## Pressure as a control of the lattice parameter a in Mo4TeSeS6 (Pm)

We determine the pressure at which the lattice parameter a of Mo4TeSeS6 (Pm) reaches 5.444 Å, within 0.010 Å, using PBE+D3(BJ) calculations in VASP 6.6.1. Calculations are available only at 0, 2, 4 and 8 GPa.

A first run at 8 GPa returns 5.422 Å. The value so far is too low. Since pressure usually shortens the lattice parameters, the next run used 2 GPa, which gave 5.509 Å. The runs at 2 GPa and 8 GPa enclose the target. We therefore choose 4 GPa, between them, which gives 5.478 Å. The search ends unsuccessfully: 4 GPa and 8 GPa are neighbours whose results enclose 5.444 Å, yet both miss the tolerance. Interpolating linearly gives about 6.4 GPa. Of the two, 8 GPa is closer, at 5.422 Å.

In order of execution, the runs are as follows.

| pressure (GPa) | a (Å) |
|---|---|
| 8 | 5.422 |
| 2 | 5.509 |
| 4 | 5.478 |